## Searching among crystals of space group P3m1 that contain nitrogen for a given maximum zone-centre phonon frequency without LO shift

The goal is a maximum zone-centre phonon frequency without LO shift of 702 cm⁻¹, to within 10 cm⁻¹, among 13 crystals of space group P3m1 that contain nitrogen. Candidates are calculated one after another with r2SCAN in the unnamed plane-wave code. The mean nearest-neighbour distance of each candidate is known from earlier calculations:

```
candidate   mean nearest-neighbour distance (Å)
GaIn3N4                                   2.074
Zr2TaC2N                                  2.257
TiNb2MoN4                                 2.182
Ga2BiN3                                   2.041
Al5GaN6                                   1.896
ScIn5N6                                   2.145
Al2In4PN5                                 2.063
B2PN                                      1.696
In2PN                                     2.274
NbVCN                                     2.115
TiV2MoN4                                  2.086
Al2Ga4P3N3                                2.063
GaInAs2N4                                 1.988
```

The mean nearest-neighbour distance serves as a guide here, since earlier results for crystals of space group P3m1 that contain nitrogen show that a larger mean nearest-neighbour distance mostly comes with a lower maximum zone-centre phonon frequency without LO shift.

The calculation for B2PN, the first candidate, yields 968 cm⁻¹.

The result is above the target. We move to a larger mean nearest-neighbour distance and take Ga2BiN3 (2.041 Å), which gives 624 cm⁻¹.

From the last two results, a linear estimate puts the target near a mean nearest-neighbour distance of 1.963 Å. The next candidate is therefore GaInAs2N4, with 1.988 Å. It gives 634 cm⁻¹.

The value falls short of the target, so the next candidate has a smaller mean nearest-neighbour distance. Al5GaN6, at 1.896 Å, gives 878 cm⁻¹.

Outcome after four runs: no hit. The expected range for the mean nearest-neighbour distance is 1.896 Å to 1.988 Å, and no candidate left untried lies in it. The value for GaInAs2N4 came closest, at 634 cm⁻¹.